Calculations with MACE-MPA-0+D3(BJ) in MACE are used to find out at which biaxial strain in the (0001) plane the density of HfSe2 (CdI2 type) equals 8.382 g/cm³, to within 0.030 g/cm³. No run can be made at settings other than -4.5, -3, -1.5 and 0 %.

The starting point is 0 %, and the result there is 7.787 g/cm³.

The next setting follows from the fact that stretching a crystal usually lowers its density. Since the value so far is too low, the run is made at -1.5 %, and the result is 7.987 g/cm³.

A linear estimate from the last two results places the target near -4.5 %. The next run is therefore at -4.5 %, the closest setting available, and it gives 8.382 g/cm³.

With this result inside the tolerance, the workflow stops, having used three runs in total.